### Search over biaxial strain in the (001) plane for a target density of ZrSi2Ge3N8 (C2)

The question here is at which biaxial strain in the (001) plane the density of ZrSi2Ge3N8 (C2) comes within 0.02 g/cm³ of 5.27 g/cm³. I answered it with PET-OMAD-S calculations in UPET 0.3.1. I can only run the calculation at the following settings: -3, -1.5, 0, +1.5 and +3 %.

The first run, at 0 %, gives 5.05 g/cm³. The current value is too low. From physics, stretching a crystal usually lowers its density. The next setting is therefore −3 %, and there the value is 5.28 g/cm³. This meets the target: at −3 % the result is 5.28 g/cm³, after two runs in all.